**The effective hole mass of crystals of three elements and the search for a wanted value**

The aim of this search is to find which of 10 crystals of three elements has an effective hole mass of 2.8 mₑ, within 0.1 mₑ. The effective hole mass is calculated with rSCAN in GPAW for one candidate at a time. Before these calculations, the structures were relaxed with a different method, r2SCAN.

For each candidate, the minimum direct gap is already known from earlier calculations. These values are listed below.

| candidate | structure | minimum direct gap (eV) |
|---|---|---|
| KSnP | P6_3mc | 1.2 |
| TiSi2O6 | C2 | 4.8 |
| LaNbO4 | P-4m2 | 2.4 |
| Al5As3P2 | Imm2 | 1.7 |
| Al2GeSe | I-42d | 1.7 |
| Ag3SCl | R3 | 1.2 |
| YAl5N6 | P-3m1 | 1.6 |
| KSnAs | P6_3mc | 0.7 |
| TaSbO5 | Pmc2_1 | 2.8 |
| Ga2CdSe4 | I-4 | 1.9 |

Among crystals of three elements, earlier results show that those with a larger minimum direct gap mostly also have a larger effective hole mass. This trend guided the choice of candidates.

The first calculation is made for Al5As3P2 and gives 0.4 mₑ.

Since the result lies below the target, the next candidate should have a larger minimum direct gap. This is TaSbO5, with 2.8 eV, and its calculation gives 1.9 mₑ.

This is too low, so a crystal with a larger minimum direct gap is tried next: TiSi2O6, whose minimum direct gap is 4.8 eV. It gives 2.8 mₑ.

This crystal therefore meets the target of 2.8 mₑ, and no further candidates need to be examined.